Aim of these runs: find the biaxial strain in the (0001) plane at which the volume per atom of LiCoO2 (R-3m) comes to 7.981 Å³ within 0.020 Å³. Method: PET-OMAD-S, program: UPET. I can only run the calculations at -1.5, -0.75, 0, +0.75 and +1.5 %.

Run 1, at 0 %, gives 7.890 Å³. The value so far is too low. Since stretching a crystal usually gives it more volume, I moved to +1.5 %, which gives 8.067 Å³. From a straight line through the last two runs the target should lie at about +0.77 %. At +0.75 %, the closest I can use, I get 7.979 Å³. That is within the tolerance, so I stop here after three runs.